# Setting the formation energy of Al2O3 (R-3c) by adjusting the share of Al replaced by Ga

At what share of Al replaced by Ga does Al2O3 (R-3c) reach a formation energy of -2.6097 eV/atom, to within 0.0600 eV/atom? Calculations with HSE06 in VASP 6.6.1 answer this. The set of possible runs is fixed: 0, 25, 50, 75 and 100 %.

The first run, at 75 %, gives -2.2656 eV/atom. Too high, then, and with one run there is no telling which direction helps. A run at 50 % follows and yields -2.5734 eV/atom. This meets the target of -2.6097 eV/atom within the tolerance, so no further runs are needed.